We look for a crystal with a change in volume per atom of 0.739 %, give or take 0.100 %, among 12 indium-doped crystals. Each candidate is calculated in turn with PBEsol in the unnamed plane-wave code.

We start from results that are already available. Earlier calculations give the following values of distance to the site's neighbours for the candidates.

```
candidate	crystal structure	defect	mean distance to neighbours (Å)
KHgAs	P6_3/mmc	In-doped, cell of 24 atoms	2.626
Ti3AlC	Pm-3m	In-doped, cell of 35 atoms	2.977
Cu3Au	Cu3Au type	In-doped, cell of 32 atoms	2.656
GaP	R-3m	In-doped, cell of 52 atoms	2.530
HfTi3O8	C222	In-doped, cell of 36 atoms	2.148
AuPdSn8	C222	In-doped, cell of 30 atoms	2.937
GeSn3O8	C2/m	In-doped, cell of 48 atoms	2.130
Li7Sn2	Cmmm	In-doped, cell of 36 atoms	3.015
Si2N2O	Cmc2_1	In-doped, cell of 40 atoms	2.043
MgZnGeSnO6	R3	In-doped, cell of 40 atoms	2.103
TiIrO4	Cmmm	In-doped, cell of 24 atoms	2.117
ZnCdHgTe3	P3m1	In-doped, −2.4% biaxial strain in the (0001) plane, cell of 24 atoms	2.823
```

In indium-doped crystals, as earlier results show, the change in volume per atom mostly decreases as the distance to the site's neighbours becomes larger. This served as our guide in the search.

We start with In-doped TiIrO4, which gives 2.416 %. The result is above the target. We therefore pick In-doped Cu3Au, whose distance to the site's neighbours is larger at 2.656 Å, and obtain 0.762 %. Since this crystal meets the target, we stop here.